A search through crystals of two elements for a given maximum atomic spin moment

The task is to find a crystal among 9 crystals of two elements whose maximum atomic spin moment is 2.93 μB. A deviation of 0.10 μB is allowed. We calculate one candidate after another with LDA in SIESTA. Before these calculations, all structures were relaxed with PBE. The density of states near the Fermi level of each candidate was calculated earlier. The next table gives these values.

```
candidate  structure  DOS within 0.2 eV of the Fermi level (states/eV per atom)
Mn2Au         I4/mmm                                                      0.755
Fe4Co3          R-3m                                                      1.367
Ni3Sb           R-3m                                                      1.621
FePd3           C2/m                                                      0.987
FeTe       NiAs type                                                      1.098
Ni3Pt           C2/m                                                      1.702
FeNi          P4/nmm                                                      0.950
FeNi            R-3m                                                      0.930
Ni3Pt           C2/c                                                      1.706
```

The choice is guided by earlier results for crystals of two elements. In those, the density of states near the Fermi level and the maximum atomic spin moment mostly move in opposite directions. A higher density of states near the Fermi level therefore points to a smaller maximum atomic spin moment. We begin with Ni3Sb, which gives 0.52 μB. The result is below the target. The next candidate should have a lower density of states near the Fermi level. We take FeNi (R-3m), whose density of states near the Fermi level is 0.930 states/eV per atom. It gives 2.44 μB. Draw a straight line through the last two points. It meets the target at a density of states near the Fermi level of about 0.754 states/eV per atom. We take Mn2Au, with 0.755 states/eV per atom, which gives 3.38 μB. Look at the range of density of states near the Fermi level that the search points to. It runs from 0.755 states/eV per atom to 0.930 states/eV per atom. This range follows from the results so far and from the rule that guided the search. None of the remaining candidates lies in it. Of all crystals tried in the three runs, Mn2Au came nearest, at 3.38 μB. So the search ends without finding the wanted crystal.